This search covers 9 crystals of space group R-3m. It looks for a maximum zone-centre phonon frequency without LO shift of 367.1 cm⁻¹, within 8.0 cm⁻¹. Each run is an r2SCAN+D3(BJ) calculation in VASP 6.6.1 for a single candidate. The following table gives the volume per atom of the candidates. These values come from earlier calculations.

| candidate | volume per atom (Å³) |
|---|---|
| CdCl2 | 24.7 |
| Cs2O | 32.9 |
| SnS2 | 23.0 |
| P2Te2Se | 24.1 |
| MgTe | 32.8 |
| As2Te2Se | 26.4 |
| BeTe | 23.4 |
| Bi2Te2Se | 32.9 |
| In2Te3 | 30.9 |

The choice of candidates relies on earlier results for crystals of space group R-3m. There, the maximum zone-centre phonon frequency without LO shift mostly falls as the volume per atom rises. Those with a larger volume per atom mostly have a lower maximum zone-centre phonon frequency without LO shift.

In2Te3 is calculated first. It gives 155.0 cm⁻¹. The last result is too low. A crystal with a smaller volume per atom is next. This is SnS2, with a volume per atom of 23.0 Å³. It gives 364.0 cm⁻¹. This is the crystal looked for. The search concludes.